This section searches 11 crystals of three elements for a band gap of 1.933 eV, with a tolerance of 0.200 eV. The band gap is calculated for each candidate in turn, with HSE06 in VASP. The calculations start from structures that had already been relaxed with PBEsol. The mean atomic mass of each candidate is already known and is listed below:

| candidate | structure | mean atomic mass (u) |
|---|---|---|
| Zn3CdSe4 | P3m1 | 78 |
| AlGa3P4 | P3m1 | 45 |
| ZnSiO3 | Ibam | 28 |
| Cu4SO | P-43m | 50 |
| RbBF4 | Cmcm | 29 |
| Al2GaAs3 | P3m1 | 58 |
| Cd2TeS | P6_3mc | 96 |
| NaTaSe3 | R3c | 88 |
| Ga2SbP | P3m1 | 73 |
| Rb2MnF6 | Fm-3m | 38 |
| Ge2TeS | R3m | 76 |

In earlier results for crystals of three elements, mean atomic mass and band gap have mostly moved in opposite directions, a higher mean atomic mass going with a smaller band gap. This helps decide which candidate to try.

Starting with ZnSiO3, the band gap comes out at 5.365 eV.

To bring the value down, a crystal with a higher mean atomic mass is chosen: Al2GaAs3, at 58 u. It gives 1.989 eV.

That matches the target of 1.933 eV, and the search stops with this crystal.